For GaAlN2 (P3m1), the aim is a band gap of 3.454 eV within 0.020 eV, reached by varying the pressure. The runs use LDA in GPAW. A relaxation with PBEsol preceded these calculations and supplied the crystal structures. Calculations are available only at the settings 0, 3, 6, 9 and 12 GPa.

The search begins at 0 GPa, where the result is 3.020 eV. The value from the first run, made at the end of the available range, is too low. The search accordingly moves to the settings that remain on one side, beginning with 6 GPa, which gives 3.243 eV. By a linear estimate through the last two points, the target lies at about 11.7 GPa. The next run therefore uses 12 GPa and gives 3.445 eV. The result therefore matches the target of 3.454 eV within the tolerance, and no further runs are needed.

The runs described above are listed below in the order in which they were performed.

| pressure (GPa) | band gap (eV) |
|---|---|
| 0 | 3.020 |
| 6 | 3.243 |
| 12 | 3.445 |